To find a minimum direct gap of 2.273 eV, within 0.080 eV, among 11 crystals that contain silver, I ran PBE calculations in SIESTA for one candidate after another. Structural relaxation was carried out separately, with PBEsol, prior to these calculations. The mean atomic mass of each candidate is already known and is listed below.

| candidate | mean atomic mass (u) |
|---|---|
| LaNb2AgO7 (I-4m2) | 50 |
| LiAg3O2 (Ibam) | 60 |
| LaAgW2Se8 (I-4) | 104 |
| CsKScAgCl6 (P4/nmm) | 54 |
| Sc2CuAgCl8 (P-4) | 45 |
| LaTa2AgO7 (I-4m2) | 66 |
| LiTaNbAgO6 (R3) | 48 |
| KSc2AgS4 (P2/m) | 46 |
| LiTa2AgO6 (R3) | 57 |
| KSc2AgTe4 (P2/m) | 93 |
| NaAgBrCl (P3m1) | 62 |

The choice of the next candidate is guided by earlier results for crystals that contain silver, in which a higher mean atomic mass mostly coincided with a smaller minimum direct gap.

The first candidate is CsKScAgCl6, with a calculated minimum direct gap of 3.212 eV.

Since the result is above the target, I chose a crystal with a higher mean atomic mass, namely LaTa2AgO7 (66 u), which gave 1.176 eV.

Draw a straight line through the last two points. It reaches the target at a mean atomic mass of roughly 60 u. LiAg3O2, at 60 u, is the closest match left. It gives 0.844 eV.

The result for LiAg3O2 moved away from the target, against the rule of thumb, so the mean atomic mass is evidently not all that counts. Since the result is below the target, I chose a crystal with a lower mean atomic mass, namely LiTa2AgO6 (57 u), which gave 2.223 eV.

That matches the target of 2.273 eV, so this crystal is the one looked for.